For Sr2TiNbO6 (P4/mmm), I look for the biaxial strain in the (001) plane at which the density comes to 5.148 g/cm³, within 0.005 g/cm³, using SevenNet-0 in SevenNet 0.13.0. The available runs cover 0, +0.5, +1 and +1.5 %, with nothing in between.

At 0 %, the first run comes out at 5.254 g/cm³. So far the value comes out too high. I choose +0.5 % next because stretching a crystal usually lowers its density, and it gives 5.220 g/cm³. Drawing a straight line through the last two results, I expect the target near +1.56 %. I run the nearest available setting, +1.5 %, and get 5.150 g/cm³. It falls within the tolerance, which ends the search after three runs.